To find the biaxial strain in the (110) plane at which Sr2ZrSnO6 (I4/m) has a minimum direct gap of 5.10 eV, within 0.03 eV, a series of SCAN calculations was run in VASP. Structural relaxation was carried out in advance with PBEsol, and the values were calculated for those structures. Only the settings -2, -1, 0, +1 and +2 % were available for the runs.

The search begins at 0 %, with a result of 4.83 eV. The value is below the target. Since one run alone does not indicate the direction, a second calculation follows at -1 %, yielding 4.96 eV. A linear estimate from the last two results places the target near -2.1 %, so the next run is at -2 %, the closest available setting. It yields 5.08 eV. The result lies within the tolerance, and the search is complete after three runs.